This section follows a search through 11 crystals with the Heusler structure that contain tin for a maximum zone-centre phonon frequency without LO shift of 130.96 cm⁻¹, with a tolerance of 4.00 cm⁻¹, where each candidate was calculated in turn with MACE-MPA-0 in MACE.

Each candidate's mean atomic mass, available before the search, appears in the table below.

```
candidate  mean atomic mass (u)
CuRu2Sn                      96
LiPdSn2                      88
Ni2PdSn                      86
NiAu2Sn                     143
NiAg2Sn                      98
NiPd2Sn                      98
AuPd2Sn                     132
CuAu2Sn                     144
LiIn2Sn                      89
Li2SnPb                      85
CuAg2Sn                      99
```

Earlier results for crystals with the Heusler structure that contain tin show that those with a higher mean atomic mass mostly have a lower maximum zone-centre phonon frequency without LO shift, and this guided the choice of candidates.

The first calculation, for Ni2PdSn, gives a maximum zone-centre phonon frequency without LO shift of 181.62 cm⁻¹. Being too high, the result leads to CuAg2Sn, a candidate with a higher mean atomic mass of 99 u. Its calculation gives 138.55 cm⁻¹. Since the result lies above the target, the next candidate has a higher mean atomic mass. It is AuPd2Sn, at 132 u, and it gives 132.01 cm⁻¹. That matches 130.96 cm⁻¹ within the tolerance, so this crystal is the one being looked for.